Among 9 crystals of four elements, one with a formation energy of -2.172 eV/atom (tolerance 0.100 eV/atom) is sought. Each candidate is calculated separately, PBEsol in GPAW 26.7.0.

The mean atomic mass is already known for every candidate:

```
candidate           mean atomic mass (u)
Mn2FePd4Pt (Pmm2)                  98.31
ScTiBi2O6 (Amm2)                   60.68
PtRuSiGe (Pmn2_1)                  99.22
Hf4Ta5NbSi6 (P3)                  117.51
Tl2Cu2Br3Cl3 (Cm)                  88.19
Rb2ScInF6 (Fm-3m)                  44.47
TaNbWC3 (P3m1)                     82.29
CaLa2CrO6 (R-3)                    46.59
Ca2TaSnO6 (P4/mmm)                 47.58
```

Earlier results for crystals of four elements show that those with a higher mean atomic mass mostly have a higher formation energy. This guides the choice of the next candidate.

The search starts at TaNbWC3, which gives a formation energy of -0.389 eV/atom. Too high, so a crystal with a lower mean atomic mass is next: Rb2ScInF6 (mean atomic mass 44.47 u). It gives -3.011 eV/atom. From the last two results on a straight line, the target lies at about 56.57 u in mean atomic mass. The run on ScTiBi2O6 (60.68 u) gives -2.210 eV/atom. This crystal matches the target within the tolerance, which ends the search after three runs.